The aim of this part of the work was to locate the thickness of a film with (110) faces for which the minimum direct gap of HgSe (zinc blende) equals 0.8 eV within a tolerance of 0.1 eV. The calculations were carried out with LDA in SIESTA 5.4.2. Since runs are possible only at 4.3, 8.7, 13 and 17.4 Å, the answer is restricted to these values.

We began at 17.4 Å, where the calculation yields 0.2 eV.

The opening run used an extreme setting and fell short of the target. This left settings on only one side to test, so 13 Å was tried next and yielded 0.4 eV.

The direction of the last step was correct, but its size was insufficient. A run further along, at 4.3 Å, gives 1.5 eV.

Because the values at 4.3 Å and 13 Å lie on either side of the target, the following run was placed at 8.7 Å, in between, and gives 0.8 eV.

This is close enough to the target of 0.8 eV to fall within the tolerance, which ended the search.

A complete record of the runs discussed above is given in the table that follows, in the order of their execution.

| thickness (Å) | minimum direct gap (eV) |
|---|---|
| 17.4 | 0.2 |
| 13 | 0.4 |
| 4.3 | 1.5 |
| 8.7 | 0.8 |